PBEsol calculations in Quantum ESPRESSO 7.5 are used to find the strain along [100] under uniaxial stress at which the minimum direct gap of ScGaN2 (P-4m2) equals 2.641 eV to within 0.010 eV. Runs are available at 0, +1.5, +3 and +4.5 % and at no other settings.

Starting at +1.5 %, we get a result of 2.715 eV. The result is higher than wanted. Which way to move is not yet known from one run, so the next calculation is at +3 %. It gives 2.634 eV. That is within the tolerance, and the search stops here, after two runs in total.